The question here is which of 11 crystals of space group P4/mmm that contain silicon reaches a Fermi velocity of 3.758 ×10⁵ m/s, give or take 0.200 ×10⁵ m/s. We calculated the Fermi velocity one candidate at a time, using PBE in the unnamed code. Here are the volumes per atom of all the candidates, as found in earlier calculations.

| candidate | volume per atom (Å³) |
|---|---|
| Co2SiGe | 11.7 |
| Ta2SiC | 14.1 |
| CoWSi2 | 12.7 |
| W2SiC | 13.2 |
| Pt2SiGe | 15.4 |
| NbCoSi2 | 13.3 |
| Hf2SiC | 15.9 |
| Pd2SiGe | 15.1 |
| Mn2HgSi | 14.2 |
| CoMoSi2 | 12.6 |
| Nb2SiC | 14.2 |

To pick candidates, we used a trend from earlier results for crystals of space group P4/mmm that contain silicon. There, a larger volume per atom mostly comes with a higher Fermi velocity.

1. First we calculated Co2SiGe: 3.032 ×10⁵ m/s.
2. Since this is too low, the next candidate should have a larger volume per atom. We chose CoMoSi2 (12.6 Å³) and got 3.861 ×10⁵ m/s.

Since this is within the tolerance of the target, we can stop here.